## Selection by surface energy within films with (001) faces that contain tungsten

The aim of this search is to find which of 11 films with (001) faces that contain tungsten has a surface energy of 3.17 J/m², within 0.08 J/m². The surface energy is calculated for one candidate at a time with PBE in the unnamed code.

Earlier calculations provide the mean nearest-neighbour distance for every candidate, as set out in the following table.

```
candidate     crystal structure    film  mean nearest-neighbour distance (Å)
TaW2(001)                  Fmmm  20.4 Å                                2.742
WMo(001)                   Imma  18.0 Å                                2.708
In2WO6(001)            P4_2/mnm  14.5 Å                                1.980
CoWP(001)                  Pnma   6.7 Å                                2.252
WGe(001)                  P2_13  12.5 Å                                2.531
TiWO4(001)              P-42_1m  11.6 Å                                1.929
W(001)                      bcc   9.5 Å                                2.678
WP(001)                    Pnma   6.3 Å                                2.458
W2Mo5(001)                 C2/m   5.2 Å                                2.562
W2MoSi6(001)               C2/m  17.9 Å                                2.572
TiW2(001)                  C2/m   9.0 Å                                2.661
```

The choice among the candidates draws on earlier results for films with (001) faces that contain tungsten, in which those with a larger mean nearest-neighbour distance mostly also have a higher surface energy.

The first candidate is WGe(001), whose surface energy comes out as 1.69 J/m².

The last result is too low, so a crystal with a larger mean nearest-neighbour distance was taken next: TaW2(001), with a mean nearest-neighbour distance of 2.742 Å. It gave 3.16 J/m².

The result matches the target of 3.17 J/m², so this is the crystal that was looked for.